Screening crystals of space group R3 by their shear modulus

We search among 15 crystals of space group R3 for one whose shear modulus equals 74.08 GPa to within 2.00 GPa. Each candidate is calculated in turn, using r2SCAN in the unnamed code. The table below lists, for each candidate, the mean nearest-neighbour distance obtained in earlier calculations.

\begin{tabular}{lr}
\hline
candidate & mean nearest-neighbour distance (Å) \\
\hline
Sc2AlBiO6 & 2.002 \\
LuAl3O6 & 1.897 \\
Al3BiO6 & 1.920 \\
MgZnSn2O6 & 2.033 \\
AlGa3O6 & 1.901 \\
Nb3V3CoRh & 2.496 \\
LuScAlBiO6 & 2.023 \\
Mg6Se5S & 2.525 \\
Si13Ge & 2.358 \\
Al3GaO6 & 1.867 \\
Y3AlO6 & 2.034 \\
ScGa3O6 & 1.940 \\
Si11Sn & 2.370 \\
Sc2AlN3 & 1.988 \\
Sc2AlGaO6 & 1.934 \\
\hline
\end{tabular}

Earlier results for crystals of space group R3 show that those with a larger mean nearest-neighbour distance mostly have a lower shear modulus. This trend guides the choice of which candidate to try next. The search begins with ScGa3O6, which yields 92.12 GPa. That result is too high, so a crystal with a larger mean nearest-neighbour distance comes next: Y3AlO6, whose mean nearest-neighbour distance is 2.034 Å. It gives 73.16 GPa. Because this result meets the target of 74.08 GPa within the tolerance, this crystal is the one the search was after.